Finding the right pressure for the lattice parameter c of Mg2Zn3O5 (R3m)

The question was at which pressure the lattice parameter c of Mg2Zn3O5 (R3m) reaches 39.475 Å, to within 0.020 Å. I've tried to answer it with MACE-MPA-0 calculations in MACE 0.3.16. The set-up only allows runs at 0, 1.5, 3 and 4.5 GPa, so I can't check any intermediate values.

At 0 GPa, the starting point, the result was 39.959 Å. Because pressure usually shortens the lattice parameters, a value that is too high tells you which side of the range to search. I therefore went to 3 GPa and got 39.634 Å. A straight line through the last two runs reaches the target at about 4.5 GPa. The nearest available setting is 4.5 GPa, which gave 39.483 Å. That falls within the tolerance, so no further runs were needed.